## Screening crystals that contain phosphorus for a target volume per atom

Target: a volume per atom of 26.873 Å³, within 0.500 Å³, among 11 crystals that contain phosphorus. Each candidate is calculated in turn with optB88-vdW in SIESTA. For all candidates, the mean atomic mass is known beforehand:

| candidate | mean atomic mass (u) |
|---|---|
| Y4PN3 (Pm-3m) | 53.58 |
| Ga3SbAsP3 (Cm) | 62.35 |
| InPt5P (P4/mmm) | 160.17 |
| B2PN (P-6m2) | 16.65 |
| Zn3Sb2P4 (P-43m) | 62.62 |
| Al2GaInP4 (Pm) | 45.30 |
| CuSiP2 (I-42d) | 38.39 |
| Ga4PN3 (P-43m) | 43.99 |
| Al4AsP3 (Amm2) | 34.47 |
| ScNbPS2 (R3m) | 46.59 |
| La2CdP2Te (P-6m2) | 96.63 |

In crystals that contain phosphorus, earlier results link a higher mean atomic mass mostly to a larger volume per atom. This trend guides which candidate comes next.

We start with ScNbPS2, which gives 19.617 Å³.

The result is too low. Next is Zn3Sb2P4, whose mean atomic mass is higher (62.62 u), giving 24.870 Å³.

Too low, so we move to a higher mean atomic mass: La2CdP2Te, with 96.63 u, gives 34.846 Å³.

The search closes without a hit. Its rule and the data so far call for a mean atomic mass in the range 62.62 u to 96.63 u to reach 26.873 Å³. No untried candidate lies in that range. The best result, from three runs, was 24.870 Å³ for Zn3Sb2P4.